For Al2O3 (C2/m), I'm looking for the strain along [010] under uniaxial stress that gives a minimum direct gap of 7.27 eV ± 0.01 eV, using PBE0 in the unnamed plane-wave code. These runs start from structures that PBE had already relaxed. The settings we could run are -0.5, 0, +0.5 and +1 %. Nothing in between was computed.

At -0.5 % the result is 7.34 eV.

First run: an extreme setting, and the value is too high. There is nothing further out in that direction, so the search moves the other way. +0.5 % gives 7.27 eV.

Close enough to the target of 7.27 eV. Done after two runs.